I wanted one of 8 crystals that contain phosphorus with an effective electron mass of 0.32 mₑ, within 0.02 mₑ. The candidates were calculated one by one with PBEsol in VASP. For each candidate, the minimum direct gap is already available from earlier calculations:

```
candidate	structure	minimum direct gap (eV)
Al4In2As5P	Cm	1.182
Al2In4As3P3	Pmm2	0.632
Ba2LaPO6	Fm-3m	4.127
Ga2In5P7	R3m	0.576
Ca3AsPO8	R3m	4.368
MgGeP2	I-42d	1.292
NaLiAsPN4	I-4	4.345
SbPS4	I-4	0.864
```

Looking at earlier results for crystals that contain phosphorus, those with a larger minimum direct gap tend to have a larger effective electron mass. I used that to pick candidates. First up: Ga2In5P7, with an effective electron mass of 0.07 mₑ. That's below the target. Next is MgGeP2, whose minimum direct gap is larger at 1.292 eV, and it gives 0.35 mₑ. The linear estimate from the last two results is a minimum direct gap of about 1.215 eV. Al4In2As5P comes closest among those left, with 1.182 eV, and gives 0.10 mₑ. After three runs, I have to report that the search came up empty. The results and the search rule both point to a minimum direct gap somewhere between 1.182 eV and 1.292 eV, and there's no untried candidate in that interval. MgGeP2's value of 0.35 mₑ was the nearest we got.